At which strain along [111] under uniaxial stress does the uniaxial stress of InAs (zinc blende) reach −0.376 GPa, within 0.080 GPa? This is determined by calculations with GFN1-xTB in tblite. No settings other than -1.5, -0.75, +0.75 and +1.5 % can be run.

Starting at −1.5 %, a value of −0.713 GPa is found.

Result so far: too low. It is known that more stretching needs more tensile stress. Accordingly, −0.75 % was run next and gave −0.363 GPa.

The value is within the tolerance, and the search was stopped here, after two runs.